Among 12 crystals that contain antimony, I looked for one with a Young's modulus of 93.2 GPa to within 3.0 GPa, running PBEsol in the unnamed code on one candidate after the other. For each candidate, the volume per atom from earlier calculations is as follows.

| candidate | volume per atom (Å³) |
|---|---|
| BaCd2Sb2 (P-3m1) | 31.37 |
| AlGaSbP (P222_1) | 24.27 |
| AlB2Sb3 (C222_1) | 21.25 |
| BaSrAgSbO6 (I-4) | 13.87 |
| Ga5SbAsP3 (R3m) | 22.20 |
| Zn3Ga3SbAs2S3 (Cm) | 21.98 |
| Ba8Sb4H2O (I4/mmm) | 32.85 |
| Al3InSb2AsP (Cm) | 26.41 |
| Al2Ga2Sb3P (Cmm2) | 26.48 |
| Ga4BSb2As3 (R3m) | 22.82 |
| Al2B4Sb2As3P (Cm) | 17.68 |
| In4SbP3 (Cm) | 27.49 |

For crystals that contain antimony, earlier results link a larger volume per atom to a lower Young's modulus in most cases. This is used to pick the next candidate.

The search begins with Ba8Sb4H2O, which gives 54.0 GPa. Since the value falls short, a candidate with a smaller volume per atom comes next. That is Al2Ga2Sb3P (26.48 Å³), which gives 83.5 GPa. From the last two results, the linear estimate is a volume per atom of about 24.39 Å³. Among those left, AlGaSbP is nearest with 24.27 Å³. It gives 94.0 GPa. That matches the target within the tolerance, so the search stops with this crystal.